Searching sheets that contain aluminium for a given ionisation energy

The question is which of 9 sheets that contain aluminium has an ionisation energy of 6.22 eV, within 0.10 eV. I calculated the ionisation energy with r2SCAN+D3(BJ) in GPAW, one candidate at a time. These are the band gap values from earlier calculations, one per candidate:

```
candidate          form  band gap (eV)
AlCl3      single layer          6.283
ScAlCl6    single layer          4.356
AlHO2      single layer          5.059
AlSe           5 layers          1.616
AlGaTe2        2 layers          1.708
Al2GaTe3       2 layers          1.892
AlTe           2 layers          2.024
Al2SeS     single layer          2.347
AlClO          3 layers          6.836
```

For sheets that contain aluminium, earlier results suggest that those with a larger band gap mostly have a higher ionisation energy too. That helps narrow down which candidate to try.

1. I started with AlTe, which gives 5.18 eV.
2. That's too low, so next is a crystal with a larger band gap: ScAlCl6, at 4.356 eV. It gives 8.41 eV.
3. The linear estimate from the last two results is a band gap of about 2.775 eV. Al2SeS comes closest among those left, with 2.347 eV, and gives 6.21 eV.

This one meets the target of 6.22 eV, so the search ends here after three runs.